At what biaxial strain in the (001) plane does the mean nearest-neighbour distance of Nb2O5 (Pmm2) reach 1.9435 Å, to within 0.0020 Å? We answer this with calculations using PET-MAD-S 1.6 in UPET. The settings at which a run can be made are 0, +1.5, +3 and +4.5 %, and none besides.

A first calculation at 0 % yields 1.9106 Å. Our value is too low at this stage. Since stretching a crystal usually moves its atoms apart, the next setting to try is +1.5 %, and it gives 1.9229 Å. The straight line through the last pair of points crosses the target at about +4.0 %, so the next run is at +4.5 %, the nearest setting. It yields 1.9548 Å. A linear estimate from the last two runs puts the target at roughly +3.4 %. The nearest setting we can use is +3 %, and there the result is 1.9431 Å. That result is close enough to the target of 1.9435 Å, and the search ends after four runs.

The table that follows lists each run in turn, in the order in which it was made.

```
strain (%)  mean nearest-neighbour distance (Å)
0                                        1.9106
1.5                                      1.9229
4.5                                      1.9548
3                                        1.9431
```